## Finding the thickness of a film with (10-10) faces that gives GaAs (wurtzite) a target surface energy

We want to find the thickness of a film with (10-10) faces at which GaAs (wurtzite) has a surface energy of 0.715 J/m², to within 0.001 J/m², using PET-OMat-S+D3(BJ) in UPET. Runs are only possible at the following settings: 3.5, 6.9, 10.4 and 13.8 Å.

The search begins at 3.5 Å, where the value is 0.612 J/m². Since the extreme setting we began with gave a value that was too low, the search could only proceed in one direction. Running 10.4 Å next gave 0.715 J/m². The result is within the tolerance, which completes the search after two runs.